**AlGaInN3 (P3m1): finding the strain along [0001] under uniaxial stress that gives the wanted band gap**

The task: find the strain along [0001] under uniaxial stress at which AlGaInN3 (P3m1) has a band gap of 0.87 eV, within 0.02 eV. We use PBEsol in Quantum ESPRESSO for each run. Pick from -2.4, -1.2, 0, +1.2 and +2.4 %. Those are the only settings we can run.

The first try is at +1.2 %, and it gives 0.72 eV. The result is too low. To see which way to go, we need a second run. At 0 % we get 0.81 eV. A straight line through the last two points meets the target at roughly -0.8 %. So we try -1.2 % next. The result is 0.88 eV. That falls within the tolerance. We are done after three runs.